Among 12 crystals that contain arsenic, we seek one whose transverse speed of sound equals 2.280 km/s within 0.060 km/s. The transverse speed of sound is computed with PET-OMat-S in UPET, for a single candidate per run. Each candidate is listed below with its mean atomic mass, which is known in advance.

| candidate | mean atomic mass (u) |
|---|---|
| Al3BAs4 (P-43m) | 49 |
| Al2Ga4As3P3 (Pm) | 54 |
| Al5Ga2InAs2N6 (Imm2) | 39 |
| InBAsP (Pmm2) | 58 |
| Al3SbAs2 (Imm2) | 59 |
| Al5InAs5P (Cm) | 55 |
| BaHfAs2 (R-3m) | 116 |
| Ga6As4PN (Pmm2) | 64 |
| Ga6AsN5 (P31m) | 47 |
| Al4Sb3As (R3m) | 69 |
| Al2Ga2SbAs2P (Aem2) | 62 |
| Al3AsP2 (P3m1) | 36 |

Previous results for crystals that contain arsenic suggest a rule we can use here: a higher mean atomic mass mostly comes with a lower transverse speed of sound. We pick candidates accordingly.

The first calculation, for Al5InAs5P, gives 3.161 km/s. We are above the target and go to a higher mean atomic mass: the calculation for Al4Sb3As, with a mean atomic mass of 69 u, yields 2.728 km/s. The value exceeds the target. A candidate with a higher mean atomic mass is BaHfAs2 (116 u), and its result is 2.288 km/s. Hence this crystal is the one we set out to find, and the search ends.